Which share of Ni replaced by Pt gives Ni8Si7Ge (Pm) a lattice parameter a of 5.222 Å, within 0.020 Å? We address this with PBE calculations in the unnamed plane-wave code. Calculations are available only at 0, 37.5, 62.5, 87.5 and 100 %.

We begin with 62.5 %, which gives 5.482 Å. This value is too high. One run does not show the direction, so we try 100 %. It gives 5.681 Å. A linear estimate places the target near 14 %. The closest available setting is 0 %. The run gives 5.233 Å. This agrees with the target within the tolerance, and the search ends.